Screening crystals of space group Cm that contain antimony for a target volume per atom

The target is a volume per atom of 30.2 Å³, within 0.4 Å³. There are 14 crystals of space group Cm that contain antimony to choose from. Each is calculated in turn with SevenNet-l3i5 in SevenNet 0.13.0. The mean atomic mass is known for all candidates. It is listed below.

\begin{tabular}{lr}
\hline
candidate & mean atomic mass (u) \\
\hline
Ga6SbAs3P2 & 69 \\
Al7SbAs2P4 & 42 \\
In7SbAs2P4 & 86 \\
Al5GaSb6 & 78 \\
AlGa2InSb4 & 96 \\
Ge3Sb2Te3S3 & 85 \\
Al3SbAs2 & 59 \\
Al4In4Sb3AsP4 & 71 \\
In3SbAs2 & 103 \\
Al4In4SbAs3P4 & 65 \\
GaIn4Sb5 & 114 \\
Ga3InSbN3 & 61 \\
AlGa2InSb2As2 & 84 \\
Al3Ga2InSb6 & 89 \\
\hline
\end{tabular}

Among crystals of space group Cm that contain antimony, a higher mean atomic mass mostly goes with a larger volume per atom. This follows from earlier results and guides the search.

We start with Ga6SbAs3P2, which gives 23.6 Å³. The result is below the target. The next choice is In3SbAs2, with a higher mean atomic mass of 103 u. It gives 31.8 Å³. The last two results, on a straight line, put the target near 96 u in mean atomic mass. The nearest remaining candidate, AlGa2InSb4 (96 u), gives 31.4 Å³. A straight line through the last two points suggests a mean atomic mass of about 75 u. The candidate left that comes nearest is Al5GaSb6, with 78 u. It gives 30.2 Å³. With 30.2 Å³, Al5GaSb6 meets the target. In total, four runs were made.